The pressure at which TiCo2Mo2Si3 (Cmcm) reaches a target lattice parameter b

We look for the pressure that brings the lattice parameter b of TiCo2Mo2Si3 (Cmcm) to 9.99 Å within 0.01 Å, using PET-MAD-S 1.6 in UPET. Only 0, 2, 4 and 6 GPa are available as settings for the runs.

The search begins at 0 GPa, which gives 10.02 Å. The current result is too high. We use the fact that pressure usually shortens the lattice parameters and choose 4 GPa as the next setting. This run gives 9.95 Å. The linear estimate from the last two runs points to about 1.7 GPa. We run at 2 GPa, the closest available setting, and obtain 9.99 Å. That is close enough to the target 9.99 Å, and the search ends. It takes three runs in total.